A search over the biaxial strain in the (0001) plane for the strain normal to the plane of GaGe2SbTe5 (P3m1)

Using rev-vdW-DF2 as run in VASP 6.6.1, calculations are performed for GaGe2SbTe5 (P3m1) at several values of the biaxial strain in the (0001) plane until its strain normal to the plane lies within 0.20 % of -1.66 %. Only the settings -1.5, -0.75, +0.75 and +1.5 % are available for the runs.

The first calculation, at -0.75 %, gives 0.84 %. So far the value is too high. Since a crystal that is stretched in a plane usually gets thinner across it, the next setting should lie on the side that corrects this, and +0.75 % was chosen. It gave -0.86 %. A linear estimate from the last two points puts the target at roughly +1.46 %. The next run is therefore made at +1.5 %, the nearest available setting, and gives -1.77 %. This run, at +1.5 %, reaches the target with -1.77 %, and the search concludes after three runs.